Formation energy across crystals that contain gadolinium and choice of a crystal with the wanted value

The aim is to identify, among 10 crystals that contain gadolinium, one with a formation energy of -1.0203 eV/atom (within 0.0900 eV/atom), calculating candidates one after another with PBE in VASP 6.6.1.

Each candidate's mean atomic mass, known before the search, is shown below.

```
candidate            mean atomic mass (u)
GdO (zinc blende)                   86.62
La3GdPt4Bi4 (P-43m)                182.52
GdScO3 (P-3m1)                      50.04
GdCuAs2 (P4/nmm)                    92.66
GdAlCu (P6_3/mmc)                   82.59
GdTlTeSe (R3m)                     142.05
GdH3O3 (P6_3/m)                     29.75
GdYO2 (R3m)                         69.54
GdCl3 (P6_3/m)                      65.90
LaGdSeO2 (P3m1)                     81.43
```

Since, for crystals that contain gadolinium, a higher mean atomic mass has mostly been found together with a higher formation energy, this trend served as a guide for the choice.

For GdScO3, the first candidate, the result is -3.3723 eV/atom. Since the value falls short, a candidate with a higher mean atomic mass comes next. That is GdTlTeSe (142.05 u), which gives -1.2338 eV/atom. Since the value is below the target, the next choice is La3GdPt4Bi4, whose mean atomic mass is higher at 182.52 u. The result is -1.0352 eV/atom. This crystal is therefore the one sought, and the search ends here.